**Selecting from films that contain oxygen by electron affinity**

Which of 11 films that contain oxygen has an electron affinity of 2.285 eV, within 0.100 eV? We calculate the electron affinity with PBE in CP2K, one candidate at a time. The crystal structures come from an earlier relaxation with PBEsol. The table lists the band gap of every candidate, taken from earlier calculations.

| candidate | crystal structure | film | band gap (eV) |
|---|---|---|---|
| SiGeO4(001) | P-42_1m | 16.7 Å | 0.932 |
| NbBO4(110) | I4_1/amd | 4.4 Å | 2.447 |
| Y2Si2O7(110) | C2/m | 5.4 Å | 3.794 |
| Mg3ZnO4(110) | P4/mmm | 6.3 Å | 2.324 |
| AlGaO3(001) | C2/m | 5.6 Å | 2.145 |
| HfSnO4(010) | Cmmm | 13.6 Å | 1.660 |
| Zr5Ti5Se2O18(100) | – | 10 Å, Se at the surface | 2.099 |
| CdAs2O6(11-20) | P-31m | 4.9 Å | 2.317 |
| Ta2O5(110) | Cmmm | 11.0 Å | 2.387 |
| TaCrO4(110) | I4_1md | 7.0 Å | 1.043 |
| ZrHfO4(100) | Pmmn | 3.6 Å | 3.713 |

Among films that contain oxygen, earlier results show that a larger band gap mostly goes with a smaller electron affinity. This guides the choice. The first candidate is AlGaO3(001), with an electron affinity of 4.676 eV. The result exceeds the target. We move to a larger band gap and pick Y2Si2O7(110) (3.794 eV), which gives 2.320 eV. The search stops at Y2Si2O7(110): its value of 2.320 eV meets the target.